**A crystal with a chosen effective hole mass among crystals of four elements**

This entry searches 15 crystals of four elements for an effective hole mass of 0.80 mₑ within 0.05 mₑ, calculating one candidate at a time by PBE in CP2K 2026.2. The band gap of each candidate is known from earlier calculations and is listed below.

```
candidate	structure	band gap (eV)
Cs2Pb2Br3Cl3	P-4m2	1.884
CaMg2AsN	C2/m	0.607
PbBIF4	F-43m	2.500
Sr2TiPbO6	Amm2	0.873
RbKLa2S4	C2/m	2.501
Bi2Sb2Te5Se	Pm	0.388
AlGaBSb3	C222_1	0.532
SnPb4Te2Se3	R3m	0.327
CaTi2PbO6	I4mm	2.052
AlGa2P2N	Imm2	0.356
NbAu3Se2S2	Cmm2	0.435
YGa2InO6	P-3m1	1.623
Y2ScGaN4	R-3m	0.625
Al7GaAs4P4	Pmm2	1.373
Sr2NbSbO6	Pmm2	0.862
```

I choose candidates with the help of earlier results for crystals of four elements: in these, the band gap and the effective hole mass mostly rise together, so a larger band gap points to a larger effective hole mass.

1. Beginning with Y2ScGaN4, I get 0.57 mₑ.
2. The value falls short of the target. Next comes Sr2TiPbO6, with a larger band gap of 0.873 eV, and it gives 1.36 mₑ.
3. That is too high, so I turn to a crystal with a smaller band gap: Sr2NbSbO6, whose band gap is 0.862 eV. It gives 0.80 mₑ.

This crystal fits 0.80 mₑ, and it ends the search after three runs.